### Setting the density of GaAl3N4 (P6_3mc) by means of the share of N replaced by P

The question here is at which share of N replaced by P the density of GaAl3N4 (P6_3mc) reaches 3.024 g/cm³, within 0.080 g/cm³. I answered it with PBE calculations in VASP 6.6.1. Only a fixed set of settings could be run, namely 0, 25, 50, 87.5 and 100 %.

At 0 %, the first calculation yielded 3.932 g/cm³. Since the first result, taken at the outermost setting, was too high, only one direction was left to explore. The next run used 50 % and returned 3.272 g/cm³. The last step went the right way but not far enough, so I continued to 87.5 %, which gave 2.860 g/cm³. This search found no suitable setting. For the neighbouring settings 50 % and 87.5 %, the results lie on either side of 3.024 g/cm³, each outside the tolerance. I take 87.5 %, at 2.860 g/cm³, as the closest, and linear interpolation suggests about 73 %.